Adjusting biaxial strain in the (001) plane to reach a target density in Ni3Sn2Sb2 (Cm)

For Ni3Sn2Sb2 (Cm), the biaxial strain in the (001) plane is sought at which the density equals 8.57 g/cm³ to within 0.01 g/cm³. The density is calculated with PET-OMat-S using UPET. The accessible settings are limited to -2.4, -1.6, -0.8 and 0 %, and the answer is therefore confined to these values.

The series began at -2.4 %, with a result of 8.64 g/cm³. Since the value so far is too high and stretching a crystal usually lowers its density, the search continued with -0.8 %. This run gave 8.51 g/cm³. The last two results, joined by a straight line, indicate roughly -1.54 %. At -1.6 %, the closest setting, the result was 8.57 g/cm³. The target is thus met within the tolerance, and the search concludes.